Which of the crystals of space group Ccce has the wanted density

This search covers 9 crystals of space group Ccce. The target is a density of 8.454 g/cm³, within 0.100 g/cm³, and each candidate gets its own MACE-MPA-0 run in MACE.

For all candidates, the mean atomic mass is known in advance:

```
candidate  mean atomic mass (u)
In4Au                     131.2
In4Pd                     113.1
Ag4Au                     125.7
In4Ag                     113.4
CuSb4                     110.1
AuSn4                     134.4
AuPb4                     205.2
PdSn4                     116.3
Ag4Sn                     110.0
```

We use a trend from earlier results for crystals of space group Ccce: where the mean atomic mass is higher, the density is mostly higher.

The first candidate is PdSn4. Its density comes out as 7.839 g/cm³. That falls short. A higher mean atomic mass should help, so we take In4Au with 131.2 u. It yields 8.490 g/cm³. In4Au meets the target with 8.490 g/cm³. The search took two runs.